Target: a density of 3.834 g/cm³ ± 0.004 g/cm³ for MnCoC2O6 (R-3). Setting varied: biaxial strain in the (0001) plane. Method: PET-OMat-S, run in UPET 0.3.1. The accessible settings are limited to -2.25, -1.5, -0.75 and 0 %.

A first run at −1.5 % yields 3.863 g/cm³. So far the value is too high, and stretching a crystal usually lowers its density. Hence the next run uses −0.75 %. Result: 3.833 g/cm³. That is within the tolerance. The search stops here, after two runs. Exactly 3.834 g/cm³ would lie at about −0.775 %, by interpolation between runs.